This section determines, by PBEsol calculations in VASP, the pressure for which the band gap of CsGaO2 (Fd-3m) is 3.86 eV, within 0.06 eV. The setting can take only the values 0, 5, 10 and 15 GPa, and no others are available for calculation.

Starting at 0 GPa, the calculation gives 3.03 eV. The value from the first run was too low, and that run already used an extreme setting. So the search can only go one way. 10 GPa comes next and gives 3.87 eV. As this is within the tolerance of the target value, no further runs were made. The search required two runs.